The question is which of 15 crystals of space group P4/mmm has an elastic constant C11 of 213 GPa, within 10 GPa. It is answered by calculating the elastic constant C11 of the candidates one by one, with MACE-MPA-0 in MACE.

From earlier calculations, the volume per atom is already available for every candidate. These values are shown below.

| candidate | volume per atom (Å³) |
|---|---|
| Al5CuWMo | 14.29 |
| NaGdGa6 | 19.62 |
| AlCu2Mo | 13.26 |
| ZrGeN2 | 12.26 |
| Fe6CoPd5 | 13.63 |
| CrMoC2 | 9.43 |
| NbCu6Mo | 13.30 |
| NbCoRu2 | 14.00 |
| SrRuSO2 | 16.15 |
| Ti2GeSnO6 | 12.02 |
| ZrHfSiGe | 19.69 |
| YAlN2 | 12.30 |
| K2TaVO6 | 12.36 |
| HfTi2MoN4 | 10.43 |
| K2TaNbO6 | 13.22 |

Earlier results for crystals of space group P4/mmm show that those with a larger volume per atom mostly have a lower elastic constant C11. This is used to guide the choice of the next candidate. A value of 362 GPa is obtained for K2TaVO6, the first candidate. The result lies above the target. For this reason SrRuSO2 is taken next, as its volume per atom is larger (16.15 Å³). A value of 174 GPa is obtained. The next candidate is chosen with a straight line through the last two results, which meets the target at a volume per atom of about 15.36 Å³. This is closest to Al5CuWMo (14.29 Å³), which gives 219 GPa. With this crystal the target is reached, so no further candidates need to be calculated.